SevenNet-l3i5+D3(BJ) calculations in SevenNet are used to find, among 13 crystals of space group I-4 that contain oxygen, one with an elastic constant C44 of 143.76 GPa. A result within 2.00 GPa counts as a match. Candidates are calculated one by one. The table lists the mean nearest-neighbour distance of each candidate, taken from earlier calculations.

| candidate | mean nearest-neighbour distance (Å) |
|---|---|
| ScZrTiTaO8 | 1.98 |
| Zn4SiGeO8 | 1.79 |
| ScBiO4 | 1.99 |
| GaNO4 | 1.47 |
| LaScTa2O8 | 1.97 |
| HfZn4SiO8 | 1.84 |
| ZrHfGe2O8 | 1.85 |
| LaScTaNbO8 | 1.97 |
| BNO4 | 1.39 |
| Zn4SiSnO8 | 1.85 |
| LaScNb2O8 | 1.97 |
| AlNO4 | 1.45 |
| LiPbBO4 | 1.64 |

For crystals of space group I-4 that contain oxygen, the elastic constant C44 mostly falls as the mean nearest-neighbour distance rises. Earlier results show this. The choice of the next candidate follows it. First candidate: HfZn4SiO8, with an elastic constant C44 of 36.47 GPa. Too low. BNO4 is chosen next for its smaller mean nearest-neighbour distance of 1.39 Å. The result is 142.44 GPa. That is close enough to 143.76 GPa. This crystal is the one looked for.